10 crystals that contain arsenic. Looking for an elastic constant C12 of 32.84 GPa (within 1.00 GPa). One calculation per candidate, PET-MAD-S 1.6 in UPET.

Below is the mean nearest-neighbour distance for every candidate, taken from earlier calculations.

| candidate | structure | mean nearest-neighbour distance (Å) |
|---|---|---|
| CsAsTe2 | P4/mbm | 3.049 |
| KSr2AsI2 | P-6m2 | 3.309 |
| GaIn4Sb2As3 | R3m | 2.649 |
| K3Li3AsP | R3m | 2.789 |
| Al3B2As3P2 | R3m | 2.197 |
| In4AsP3 | P3m1 | 2.568 |
| Cu3AsS3 | R3c | 2.251 |
| Ga2In2As3F3 | R3 | 2.286 |
| TiAs | rock salt | 2.589 |
| Al6AsN5 | P3m1 | 1.937 |

Among crystals that contain arsenic, earlier results link a larger mean nearest-neighbour distance to a lower elastic constant C12 in most cases. The choice follows this. Started with Al3B2As3P2. Got 45.57 GPa. Too high. Next comes Ga2In2As3F3, whose mean nearest-neighbour distance is larger at 2.286 Å. Its result is 40.62 GPa. Linear estimate for mean nearest-neighbour distance: 2.426 Å. In4AsP3 is closest among those left, with 2.568 Å. Value 47.79 GPa. In4AsP3 moved away from the target, against the rule of thumb. So mean nearest-neighbour distance is not all that counts. Search continues. Over target, so larger mean nearest-neighbour distance next. Candidate GaIn4Sb2As3, mean nearest-neighbour distance 2.649 Å. Result: 33.42 GPa. That matches the target of 32.84 GPa. This is the crystal we looked for.